### Matching a target formation energy within crystals that contain zinc

The question is which of 12 crystals that contain zinc reaches a formation energy of -1.003 eV/atom, within 0.070 eV/atom. Each candidate is calculated in turn, with MACE-MPA-0+D3(BJ) in MACE.

Known values of volume per atom from earlier calculations are given in the table for each candidate.

```
candidate    structure  volume per atom (Å³)
La2ZnPbO6       P4/mmm                  13.8
ZnSnO2          P4/nmm                  14.9
ZnGeO3             R3c                   9.7
MgZnTe2           P3m1                  31.0
CaZnO2             R3m                  14.8
K2ZnH2Br2       P4/mmm                  22.5
ZnAlGaO4          Imma                  10.1
ZnCdH4O4          P2/m                   9.2
Mg3Zn2Be3S8       C2/m                  16.4
Mg4Zn3O7          Imm2                   9.6
La2ZnO4         I4/mmm                  13.7
MgZnHgTe3           Cm                  32.3
```

The choice uses a trend seen before in crystals that contain zinc. Crystals of this kind with a larger volume per atom mostly have a higher formation energy.

Run 1 is for MgZnHgTe3. It gives -0.414 eV/atom.

The result is too high. Next is a crystal with a smaller volume per atom: K2ZnH2Br2, with 22.5 Å³. It gives -0.898 eV/atom.

The last result is too high, so the search moves to a smaller volume per atom. Mg3Zn2Be3S8 (16.4 Å³) gives -0.957 eV/atom.

It matches -1.003 eV/atom within the tolerance. The search ends with this crystal.